**Finding a crystal with the required formation energy among crystals of four elements**

We seek, among 10 crystals of four elements, one with a formation energy of −0.61 eV/atom (tolerance 0.09 eV/atom). Candidates are calculated one by one with PBEsol in Quantum ESPRESSO. The mean atomic mass, already known for each candidate, is listed below.

\begin{tabular}{lr}
\hline
candidate & mean atomic mass (u) \\
\hline
Y2ScGaO6 (R3) & 39 \\
Mg4HfTiS8 (P222\_1) & 41 \\
SrZrFe2O6 (P4/mmm) & 39 \\
Y2GaTlO6 (R3) & 55 \\
Hg5Te2Se2S (Imm2) & 145 \\
TaNb4CN4 (P3m1) & 62 \\
ZrVN2Cl (I-4m2) & 41 \\
Ta12Si2GeSn (Fm-3) & 151 \\
ScGaIn6O12 (R3) & 50 \\
CsCSN (Pnma) & 48 \\
\hline
\end{tabular}

Earlier results for crystals of four elements show that those with a higher mean atomic mass mostly have a higher formation energy. This guides the choice.

Starting with ScGaIn6O12, the calculated formation energy is −1.88 eV/atom. Too low, so Hg5Te2Se2S is tried next, with its higher mean atomic mass of 145 u. Result: −0.14 eV/atom. Too high, so TaNb4CN4 is tried next, with its lower mean atomic mass of 62 u. Result: −1.16 eV/atom. Conclusion: the search, which took three runs, did not turn up a suitable crystal. By the guiding rule and the values obtained, the mean atomic mass ought to lie between 62 u and 145 u. No untried candidate is in that range. The result nearest to it came from Hg5Te2Se2S, at −0.14 eV/atom.